Here we search for the biaxial strain in the (100) plane at which the mean nearest-neighbour distance of Cd8Te6SeS (Pmm2) equals 2.7426 Å to within 0.0010 Å, using PBE in GPAW. The settings we can compute are limited to -1, -0.5, 0, +0.5 and +1 %.

At +1 %, the first run gives 2.7552 Å.

The value so far is too high. Since stretching a crystal usually moves its atoms apart, the next setting to try is +0.5 %, which gave 2.7489 Å.

The linear estimate from the last two runs is about 0.00 %. The nearest setting we can use is 0 %, and it gives 2.7428 Å.

With that, the result is within the tolerance and the search is done.